Among 15 crystals that contain germanium, we seek a minimum direct gap of 4.83 eV, allowing a deviation of 0.20 eV. Calculations with HSE06@PBE in GPAW proceed one candidate at a time. We take the crystal structures from relaxations carried out beforehand with LDA.

The table below gives the known mean atomic mass of each candidate.

| candidate | mean atomic mass (u) |
|---|---|
| Si2GeO6 (C222) | 25.0 |
| Zn4Si3GeN8 (P-4) | 33.2 |
| Mg2SiGeN4 (P2_1) | 25.7 |
| SiGeSnN4 (P2_1/m) | 39.4 |
| Si5GeN8 (Pm) | 23.2 |
| MgGeN2 (Pna2_1) | 31.2 |
| Ge3N4 (Fd-3m) | 39.1 |
| MgGeO3 (R-3) | 29.0 |
| Ge2SeS (R3m) | 64.1 |
| Zn4Si3GeAs8 (P-4) | 63.6 |
| ZnGeN2 (Pna2_1) | 41.5 |
| Ge2SiN4 (Pm) | 32.8 |
| CsGe3P3 (Pmc2_1) | 63.4 |
| ZnAg2GeS4 (I-4) | 60.2 |
| SiGeSn2N4 (Pmc2_1) | 49.3 |

The choice of the next candidate follows a trend seen in earlier results for crystals that contain germanium: a higher mean atomic mass mostly comes with a smaller minimum direct gap.

The first candidate is SiGeSnN4, and its minimum direct gap comes out as 3.34 eV. The value lies below the target. We therefore choose MgGeO3, with a lower mean atomic mass of 29.0 u, and obtain 6.15 eV. The last two results, joined by a straight line, point to a mean atomic mass of about 33.9 u. Of the candidates left, Zn4Si3GeN8 (33.2 u) comes closest, and its calculation returns 4.65 eV. The result meets the target of 4.83 eV, so this crystal is the one sought.